The question is at which share of Cd replaced by Mg the density of CdO (zinc blende) reaches 4.0 g/cm³, within 0.2 g/cm³, and SevenNet-l3i5+D3(BJ) calculations in SevenNet are used to find it. The choice is restricted to 0, 25, 50, 75 and 100 %, since those are the only settings at which runs can be made.

A first calculation at 25 % comes out at 5.7 g/cm³. The result lies above the target, and a second run at 50 % is needed to see which way the value moves. It comes out at 4.9 g/cm³. A linear estimate from the last two results points to roughly 78 %. Running at 75 %, the nearest setting to that, gives 4.0 g/cm³. That is within the tolerance of the target, so the search stops here.